## Tuning the volume per atom of Ge2Sn2Se3S (Pm) by biaxial strain in the (001) plane

The question was at which biaxial strain in the (001) plane the volume per atom of Ge2Sn2Se3S (Pm) reaches 23.81 Å³, within 0.06 Å³. We answered it with rev-vdW-DF2 calculations in VASP 6.6.1. Only the settings -3, -2, -1 and 0 % were available for the runs.

Starting at 0 %, we obtained 24.95 Å³. Because stretching a crystal usually gives it more volume and the last result was too high, the next setting followed directly: −1 %. Its run gave 24.57 Å³. From a linear estimate through the last two runs, the target lay at about −3.0 %. We ran the nearest available setting, −3 %, and got 23.83 Å³. The search ended at −3 %, where the value of 23.83 Å³ met the target.